Finding the biaxial strain in the (11-20) plane at which Al4GaInN6 (P3m1) has the required minimum direct gap

For Al4GaInN6 (P3m1), the biaxial strain in the (11-20) plane that gives a minimum direct gap of 1.479 eV, within 0.020 eV, is sought here with PBEsol in Quantum ESPRESSO. Calculations can be carried out only at the following settings: 0, +0.8, +1.6 and +2.4 %.

A first run at +2.4 % yields 1.139 eV. Because the opening run used the extreme setting and fell short of the target, the remaining options all lie on one side of it. Next in line is +0.8 %, with a result of 1.364 eV. Using a straight line through the last two runs, the estimate is about -0.02 %. The nearest setting, 0 %, yields 1.475 eV. That result lies within the tolerance, so the search stops here after three runs.